## On the strain along [001] under uniaxial stress at which CdS (zinc blende) attains a set uniaxial stress

Sought: the strain along [001] under uniaxial stress at which the uniaxial stress of CdS (zinc blende) reaches −0.11 GPa, within 0.03 GPa. This is answered by calculations with PET-OMat-S in UPET. No settings other than -1, -0.5, +0.5 and +1 % are available for runs.

The first run is made at +1 %. Result: 0.33 GPa. The value so far is too high. Since more stretching needs more tensile stress, −0.5 % was run next. It gave −0.13 GPa. The target of −0.11 GPa is met within the tolerance. The search is complete after two runs. For exactly −0.11 GPa, interpolation gives about −0.435 %.